**A scan over the pressure to reach a wanted lattice parameter c for AlGa5As4P2 (R3)**

Using GPAW 26.7.0 with PBE, we search for the pressure at which AlGa5As4P2 (R3) has a lattice parameter c of 19.6324 Å, to within 0.0200 Å. Runs can be done at 0, 2, 4 and 6 GPa, but not at any setting in between or beyond.

The search begins at 0 GPa, with a result of 19.8085 Å. Physics helps here: pressure usually shortens the lattice parameters. As the current value is too high, we move to 2 GPa. The result is 19.6340 Å. That is close enough to the target of 19.6324 Å, so the search ends after two runs.